# Shear strain between [0001] and [1-100] as a means to set the Fermi velocity of Ti (hcp)

For Ti (hcp), the Fermi velocity is to reach 2.670 ×10⁵ m/s, within 0.005 ×10⁵ m/s. The shear strain between [0001] and [1-100] needed for this is found with PBEsol calculations in the unnamed plane-wave code. Runs are available only at 0, +1.8, +3.6 and +5.4 %.

At +5.4 %, the first run gives 2.645 ×10⁵ m/s. Too low a result at the end of the range leaves only one direction open. The first run gave such a result. The next run therefore uses +3.6 %. It yields 2.668 ×10⁵ m/s. This is within the tolerance. The search ends here.